Which of these 8 crystals that contain copper has a Debye temperature of 419.1 K, within 5.0 K? We find out by calculating one candidate after another with EAM in LAMMPS.

Here is the volume per atom of each candidate, known from earlier calculations:

| candidate | structure | volume per atom (Å³) |
|---|---|---|
| Al2Cu4Pt | R3m | 13.44 |
| Cu3Pd | Cu3Au type | 12.67 |
| Ti3Cu7Mo3 | R3m | 14.09 |
| Fe4NiCu2Pt | Amm2 | 11.69 |
| Cu3Ag3Pt | Cmcm | 14.34 |
| CoNi2Cu2 | R3m | 11.31 |
| TaCoCu | Imma | 13.16 |
| Cu2AgAu | I4/mmm | 14.59 |

Among crystals that contain copper, a larger volume per atom has mostly gone with a lower Debye temperature in earlier results, so the search uses that.

First candidate: Al2Cu4Pt. Its Debye temperature comes out at 263.8 K. Too low, so we go to a smaller volume per atom: CoNi2Cu2 (11.31 Å³), which gives 420.9 K. So this is the crystal we were looking for.